**Screening gallium vacancies in crystals that contain phosphorus by defect formation energy**

Among 15 gallium vacancies in crystals that contain phosphorus, we look for a defect formation energy of 3.464 eV, with a tolerance of 0.060 eV. The defect formation energy is calculated with PET-OMat-S+D3(BJ) in UPET 0.3.1, one crystal after another.

The table below lists the outward shift of the neighbours of each candidate, taken from earlier calculations.

| candidate | crystal structure | defect | mean outward shift of neighbours (Å) |
|---|---|---|---|
| AlGaInP3 | C2 | Ga vacancy (site 1 of 2), cell of 35 atoms | −0.31 |
| Al3Ga3AsP5 | P3m1 | Ga vacancy (site 3 of 3), cell of 35 atoms | −0.20 |
| Al2GaP3 | Cm | Ga vacancy (site 2 of 2), cell of 23 atoms | 0.23 |
| Ga5SbAsP3 | R3m | Ga vacancy (site 5 of 5), cell of 29 atoms | −0.52 |
| GaAlP2 | Cm | Ga vacancy (site 2 of 2), cell of 31 atoms | −0.09 |
| Ga5As4P | R3m | Ga vacancy (site 2 of 5), cell of 29 atoms | −0.28 |
| GaIn2P3 | P3m1 | Ga vacancy, cell of 23 atoms | −0.15 |
| Ga2AsP | R3m | Ga vacancy (next to 3 As and 1 P), cell of 27 atoms | −0.33 |
| AlGa2In2P5 | R3m | Ga vacancy (site 1 of 2), cell of 29 atoms | −0.21 |
| AlGa2In3P6 | P3m1 | Ga vacancy (site 1 of 2), cell of 35 atoms | −0.09 |
| Ga3As2P | P3m1 | Ga vacancy (next to 1 As and 3 P), +0.5% biaxial strain in the (0001) plane, cell of 23 atoms | −0.15 |
| Ga2In3As2P3 | R3m | Ga vacancy (next to 3 As and 1 P), cell of 29 atoms | −0.20 |
| Ga3InP4 | R3m | Ga vacancy (site 3 of 3), cell of 31 atoms | −0.13 |
| GaP | wurtzite | Ga vacancy, −1.5% biaxial strain in the (0001) plane, cell of 35 atoms | −0.23 |
| Al3Ga2As2P3 | Cm | Ga vacancy (next to 2 As and 2 P), cell of 29 atoms | −0.25 |

The choice is guided by a trend seen in earlier results for gallium vacancies in crystals that contain phosphorus: a larger outward shift of the neighbours mostly means a higher defect formation energy.

For the Ga vacancy in AlGa2In2P5, the first candidate, the defect formation energy is 4.228 eV.

The result is above the target. Next is the Ga vacancy in Ga2AsP, with a smaller outward shift of the neighbours of −0.33 Å, which gives 3.148 eV.

A straight line through the last two results puts the target at an outward shift of the neighbours of about −0.29 Å. Of the crystals left, the Ga vacancy in Ga5As4P comes nearest, at −0.28 Å, and gives 2.954 eV.

The rule of thumb fails for the Ga vacancy in Ga5As4P, whose result lies further from the target. So the outward shift of the neighbours is only part of the story, and we go on. Since the value is too low, we move to the Ga vacancy in GaP, which has a larger outward shift of the neighbours (−0.23 Å). The result is 3.488 eV.

The search ends here, since this crystal is the one sought.